Finding the biaxial strain in the (0001) plane that gives KCrSe2 (R-3m) the right density

Calculations with PBE in VASP are used to track down the biaxial strain in the (0001) plane at which the density of KCrSe2 (R-3m) comes to 4.324 g/cm³, allowing a margin of 0.004 g/cm³. Because runs can only be performed at 0, +0.5, +1 and +1.5 %, the question comes down to choosing among these settings.

A first calculation at +0.5 % yields 4.295 g/cm³. It is known that stretching a crystal usually lowers its density. Since the value found so far is too low, the search shifts accordingly to 0 %, where the result is 4.323 g/cm³. That is within the tolerance, so the search ends there, after two runs.